This brief looks for the biaxial strain in the (001) plane at which PdPt3Si2Ge2 (Pm) has a volume per atom of 16.528 Å³, to within 0.020 Å³. The calculations use SevenNet-0 and are run with SevenNet. For reference, the available settings are 0, +1, +2 and +3 %, and no others.

A first run is made at 0 %. The result is 16.170 Å³.

The value so far is too low. Since stretching a crystal usually gives it more volume, the next run moves to +1 %, which gives 16.303 Å³.

From the last two runs, a linear estimate gives roughly +2.7 %. The next run is at +3 %, the nearest available setting, with a result of 16.540 Å³.

The result meets the target within the tolerance, which ends the search after three runs.